This search goes through 9 sheets that contain gallium to find an ionisation energy of 5.092 eV, within 0.040 eV. One candidate is calculated at a time, using r2SCAN in GPAW 26.7.0. Earlier calculations give the band gap for each candidate, as listed below.

```
candidate      band gap (eV)
GaIn5Te6                 1.9
Ga2InSe2S                2.3
Al4GaInTe3Se3            2.2
Ga3InTe4                 1.7
AlGa3In4Se2S6            2.4
AlGaTe2                  1.6
Ga3TeSe2                 2.0
Ga3P2N                   1.5
GaAs                     0.6
```

Earlier results for sheets that contain gallium show that those with a larger band gap mostly have a higher ionisation energy. This guides the choice of the next candidate.

1. First comes Al4GaInTe3Se3, with an ionisation energy of 5.782 eV.
2. Too high. The search moves to a smaller band gap and takes Ga3P2N (1.5 eV). Its result is 5.118 eV.

This is the crystal the search was aiming for.